Search among 10 crystals that contain manganese for a mean nearest-neighbour distance of 2.6602 Å, within 0.0300 Å. Method: PBEsol in VASP 6.6.1, one candidate per run. Known mean atomic mass for all candidates:

```
candidate,structure,mean atomic mass (u)
MnNi9Pt2,P4/mmm,81
NaMnO2,P-1,27
MnCo2Si,Heusler,50
Li2Mn3NiO8,R3m,26
Ba2MnFeO6,P4/mmm,48
MnPd,R-3m,81
Mn3NiO,P4/mmm,48
LuMn2Si2,I4/mmm,68
Mn3Fe2Co3,R-3m,57
LaMnGe,P4/nmm,89
```

Among crystals that contain manganese, a higher mean atomic mass mostly goes with a larger mean nearest-neighbour distance, according to earlier results. The search uses this. First candidate: Mn3NiO. Its mean nearest-neighbour distance is 2.0312 Å. That is too low. Next comes a crystal with a higher mean atomic mass: LaMnGe, at 89 u. It gives 2.6596 Å. With a target of 2.6602 Å, this crystal meets the criterion, and no further crystals are needed.